The question here is which of 8 point defects in crystals that contain tin has a maximum gap near the Fermi level of 1.2 eV, within 0.1 eV, with the maximum gap near the Fermi level calculated for one candidate at a time at the PBE level in VASP. For each of the candidates, the distance to the site's neighbours has already been calculated in earlier work, and these values are collected in the table below.

\begin{tabular}{lrrr}
\hline
candidate & crystal structure & defect & mean distance to neighbours (Å) \\
\hline
Si3SnO8 & C2/m & 6.25\% N & 1.91 \\
SnS2 & Fd-3m & Bi-doped, cell of 24 atoms & 2.76 \\
TiSnO4 & I-4m2 & In-doped, cell of 30 atoms & 2.17 \\
SnO2 & I4\_1/amd & Nb-doped, cell of 30 atoms & 2.02 \\
Sn3Se4S2 & – & Fe-doped, sheet, cell of 27 atoms & 2.41 \\
Ba2TiSnO6 & Fm-3m & Sb-doped, cell of 40 atoms & 2.13 \\
SiGe2SnO8 & Cmm2 & Bi-doped, cell of 24 atoms & 2.17 \\
Mg4Si3SnN8 & C2 & Ga-doped, cell of 32 atoms & 1.98 \\
\hline
\end{tabular}

Among point defects in crystals that contain tin, earlier results indicate that a larger distance to the site's neighbours mostly goes together with a smaller maximum gap near the Fermi level, which served as a guide in selecting the next candidate.

The first candidate is Nb-doped SnO2, whose maximum gap near the Fermi level comes out as 1.5 eV. Too high a result leads next to Sb-doped Ba2TiSnO6, whose distance to the site's neighbours of 2.13 Å is larger, and the calculation gives 1.3 eV. As this result meets the target within the tolerance, this crystal is the one being looked for, and the search was complete after two runs.